Here is how I looked for the strain along [010] under uniaxial stress that brings the Fermi velocity of W2Mo (Fmmm) to 8.08 ×10⁵ m/s, within 0.01 ×10⁵ m/s. All runs used SCAN in VASP. All structures had been relaxed beforehand with r2SCAN. For the setting itself, the options are limited to -0.75, 0, +0.75 and +1.5 %.

First I tried 0 % and got 8.15 ×10⁵ m/s.

Too high, but with only one run I couldn't tell which way to move. A second run at +0.75 % gave 8.08 ×10⁵ m/s.

This lands close enough to the target of 8.08 ×10⁵ m/s, and the search ended after two runs.